Here the task is to tune the share of Se replaced by S until the band gap of CsK3Se6 (Cm) is 0.754 eV, within 0.010 eV. The runs are done with PBE in PySCF. For the geometry, we used structures that had already been relaxed with PBEsol. The settings you can choose from are 0, 16.7, 66.7, 83.3 and 100 %, and nothing in between can be run.

Starting at 100 %, we obtain 1.298 eV.

With 66.7 %, the next run gives 1.086 eV. This is the only direction left, because the first run used the last setting at one end of the range and its value was too high.

Drawing a straight line through the last two results, we expect the target at about 15 %. We run at the closest available setting, 16.7 %, and get 0.801 eV.

That moved toward the target, but not far enough. The next run is further on, at 0 %, and gives 0.727 eV.

None of the available settings works. The results for the neighbouring settings 0 % and 16.7 % lie on either side of 0.754 eV, each outside the tolerance. The best we can offer is 0 %, at 0.727 eV. A straight line between the two results gives about 6 % for the target.

To keep track, every run mentioned above is listed here in the order in which it was made.

| share replaced (%) | band gap (eV) |
|---|---|
| 100 | 1.298 |
| 66.7 | 1.086 |
| 16.7 | 0.801 |
| 0 | 0.727 |